Re2Mo2Se7S (P3m1): finding the pressure that gives the wanted lattice parameter a

We want the lattice parameter a of Re2Mo2Se7S (P3m1) to be 3.2963 Å, give or take 0.0040 Å. The setting we change is the pressure. Each run is an r2SCAN+D3(BJ) calculation in VASP. Only a fixed set of settings can be run: 0, 2, 4 and 6 GPa.

The first try is at 6 GPa, and it gives 3.2095 Å. With the value too low, we look to what we know: pressure usually shortens the lattice parameters. This points to 4 GPa, which gives 3.2319 Å. The linear estimate from the last two runs is about -1.7 GPa. The nearest setting is 0 GPa. There we get 3.2937 Å. That falls within the tolerance. We are done after three runs.